Searching crystals that contain palladium for a given maximum atomic spin moment

Our goal is to find, among 8 crystals that contain palladium, a crystal with a maximum atomic spin moment of 3.63 μB, to within 0.10 μB. The maximum atomic spin moment is calculated with PBEsol in the unnamed plane-wave code, one candidate at a time. The table below lists the mean nearest-neighbour distance for each candidate, taken from earlier calculations.

```
candidate	structure	mean nearest-neighbour distance (Å)
In2Co3Pd3Sn2	Pmm2	2.541
SmCdPd	P-62m	2.890
NdCdPd	P-62m	2.889
MnFeNi5Pd	Immm	2.520
MnPd2Ge	Heusler	2.650
Al2Ni5Pd	I4/mmm	2.525
CrPd4	I4/m	2.706
Co4Pd3	C2/m	2.461
```

We can use a trend from earlier results: among crystals that contain palladium, the mean nearest-neighbour distance and the maximum atomic spin moment mostly rise together. So when the maximum atomic spin moment should be larger, we pick a candidate whose mean nearest-neighbour distance is larger.

The first candidate is In2Co3Pd3Sn2, which gives 1.18 μB. This is below the target. The next crystal is CrPd4, whose mean nearest-neighbour distance of 2.706 Å is larger. It gives 2.89 μB. With the value below the target, NdCdPd is tried next for its larger mean nearest-neighbour distance of 2.889 Å. The result is 3.36 μB. As the result falls short of the target, SmCdPd, with a larger mean nearest-neighbour distance of 2.890 Å, is calculated next and gives 5.61 μB. Here is where the search stops. The rule that guided us, together with everything computed so far, puts the mean nearest-neighbour distance we need somewhere between 2.889 Å and 2.890 Å, and none of the remaining candidates lies in that range. The nearest result came from NdCdPd, with 3.36 μB, compared with the target of 3.63 μB.